Identifying a crystal with a target density among crystals that contain copper

Which of 12 crystals that contain copper has a density of 13.312 g/cm³, within 0.300 g/cm³? We calculated the density with PBEsol in Quantum ESPRESSO, one candidate at a time. The following table gives the known mean atomic mass of each candidate.

| candidate | mean atomic mass (u) |
|---|---|
| Zr2Cu (I4/mmm) | 82 |
| KCuO2 (C2/m) | 34 |
| Ga6Cu2As3PTe4 (Fmm2) | 82 |
| Cu3Ir (P6_3/mmc) | 96 |
| Ba2Ca2Cu3HgO8 (P4/mmm) | 55 |
| Cu3Sn (Pmmn) | 77 |
| AlNiCuAg (P4mm) | 64 |
| ZrCuSiAs (P4/nmm) | 64 |
| Hf3CuN4 (Pm-3m) | 82 |
| Al5CuAg4 (P-6m2) | 63 |
| Sr3Fe2CuO6 (P4/mmm) | 45 |
| Cu2GeSnO6 (R3) | 41 |

Among crystals that contain copper, a higher mean atomic mass has mostly been found together with a higher density in earlier results, and the selection of candidates was guided accordingly.

The calculation for Hf3CuN4, taken first, gives 12.362 g/cm³.

The value lies below the target. The next candidate, Cu3Ir, has a higher mean atomic mass of 96 u and gives 13.153 g/cm³.

As this value matches the target within the tolerance, the search ends with this crystal, after two runs in total.